One at a time, 12 crystals of space group Fm-3m are calculated with WC in SIESTA until one has a bulk modulus of 148.8 GPa, within 7.0 GPa.

The mean nearest-neighbour distance of the candidates, taken from earlier calculations, is listed below.

```
candidate   mean nearest-neighbour distance (Å)
Ba2TiPbO6                                2.1730
Cs2AgAsBr6                               2.9098
K2TaBiO6                                 2.1741
TaNb3                                    2.8441
Cs2AgBiBr6                               3.0118
KLaTi2O6                                 2.1043
Ca6SbAsN2                                2.5784
HfVF6                                    1.9991
Sr2TiPbO6                                2.1422
TiCu3                                    2.5231
TaFe3                                    2.5303
Cs2InAgBr6                               2.9474
```

In earlier results for crystals of space group Fm-3m, mean nearest-neighbour distance and bulk modulus mostly move in opposite directions, a larger mean nearest-neighbour distance coming with lower values of bulk modulus. The next candidate is chosen accordingly. The first candidate is K2TaBiO6, with a bulk modulus of 130.6 GPa. The value is too low, so KLaTi2O6 is tried next for its smaller mean nearest-neighbour distance of 2.1043 Å. It gives 196.9 GPa. A straight line through the last two results puts the target at a mean nearest-neighbour distance of about 2.1549 Å. Of the crystals left, Sr2TiPbO6 comes nearest (2.1422 Å), and it gives 152.9 GPa. This crystal is the one looked for, found after three runs.